The goal: among 10 crystals that contain lithium, find an effective hole mass of 1.220 mₑ. Within 0.100 mₑ is fine. The effective hole mass comes from r2SCAN, run in VASP, candidate by candidate. We didn't relax the structures in this step. They'd been relaxed with PBEsol before.

The table below shows the minimum direct gap for each candidate. We have these from earlier calculations.

| candidate | structure | minimum direct gap (eV) |
|---|---|---|
| LiCoO2 | R-3m | 1.94 |
| Na2LiS3 | Amm2 | 1.96 |
| LiNbO2 | P6_3/mmc | 1.82 |
| Cs2LiInCl6 | P4/mmm | 1.73 |
| LiHgPO4 | Pnma | 2.09 |
| LiIn5Te8 | C2 | 0.86 |
| K2LiBiCl6 | P4/mmm | 1.88 |
| LiH2N | I-4 | 4.15 |
| Li8HfO6 | R-3 | 6.41 |
| Li2PtH4 | I4/mmm | 2.75 |

For crystals that contain lithium, a larger minimum direct gap mostly goes with a larger effective hole mass. That is what earlier results show. So it guides our choice.

Let's begin with LiIn5Te8. We get 0.290 mₑ.

Below target. Next is Na2LiS3, whose minimum direct gap is larger, at 1.96 eV. We get 0.892 mₑ.

A linear estimate from the last two results says: minimum direct gap near 2.56 eV. The nearest candidate left is Li2PtH4, with 2.75 eV. Result: 1.257 mₑ.

That matches 1.220 mₑ. This is the one. It took three runs.